This search looks for the biaxial strain in the (001) plane that brings the density of W3MoO12 (P4mm) to 6.32 g/cm³ within 0.01 g/cm³. All runs use PBEsol in VASP. At present, the calculations can be carried out at -2, -1, 0, +1 and +2 % only.

The search begins at 0 %, which gives 6.25 g/cm³. At present the value is too low. Physics tells us that stretching a crystal usually lowers its density, so -2 % comes next. Its result is 6.37 g/cm³.

Using a straight line through the two latest results gives about -1.2 %, and the run at -1 %, the nearest setting, gives 6.32 g/cm³. That is close enough to 6.32 g/cm³, and the search stops after three runs.